# Biaxial strain in the (001) plane as a means of setting the strain normal to the plane of Ga2In4Sb3P3 (Cm)

For Ga2In4Sb3P3 (Cm), the question is which biaxial strain in the (001) plane brings the strain normal to the plane to 1.65 %, within 0.20 %. This is answered by calculations with MACE-MPA-0+D3(BJ) in MACE 0.3.16. Runs are limited to -1.6, -0.8, +0.8 and +1.6 %, and no intermediate settings are available.

The first run, at +1.6 %, gives −1.62 %. Physically, a crystal that is stretched in a plane usually gets thinner across it. As the value so far is too low, the next run was made with −0.8 %, which yields 0.82 %.

A straight line through the last two runs reaches the target at about −1.62 %. The nearest available setting is −1.6 %, which gives 1.66 %. This agrees with the target of 1.65 % within the tolerance, and the search ends after three runs.